Among 15 crystals that contain phosphorus, we look for one that reaches a Debye temperature of 240 K, within 9 K, calculating each candidate with PET-MAD-S 1.6 in UPET.

Earlier calculations provide the following values of the mean nearest-neighbour distance for the candidates.

| candidate | structure | mean nearest-neighbour distance (Å) |
|---|---|---|
| Ga2In4Sb3As2P | C2 | 2.5519 |
| GaIn3Sb3P | Pmm2 | 2.6862 |
| Ga5P4N | Imm2 | 2.2035 |
| Al5SbAs3P | Cm | 2.4526 |
| Al3GaSb3P | Cm | 2.5278 |
| Ga7AsP6 | R3m | 2.3637 |
| K4SbP2 | Cmcm | 3.0238 |
| Al3B2AsP4 | R3m | 2.1670 |
| Li2AsPSe4 | P1 | 2.4089 |
| ZnBeGeSnP4 | Aem2 | 2.3009 |
| InBP2 | R3m | 2.1268 |
| Al3Ga3AsP5 | Pmm2 | 2.3724 |
| InBSbP | P3m1 | 2.1935 |
| Si3Ge3P8 | C2 | 2.2830 |
| Al6Sb2AsP3 | Pm | 2.4378 |

Earlier results for crystals that contain phosphorus show that those with a larger mean nearest-neighbour distance mostly have a lower Debye temperature, and this guides the choice of the next candidate. The first candidate, ZnBeGeSnP4, gives 414 K. Since the value is too high, we choose GaIn3Sb3P, with a larger mean nearest-neighbour distance of 2.6862 Å. The calculation gives 222 K. From a straight line through the last two results, the target corresponds to a mean nearest-neighbour distance of about 2.6501 Å. Of the crystals left, Ga2In4Sb3As2P (2.5519 Å) fits best and returns 241 K. With this result, the search has found the crystal it needs.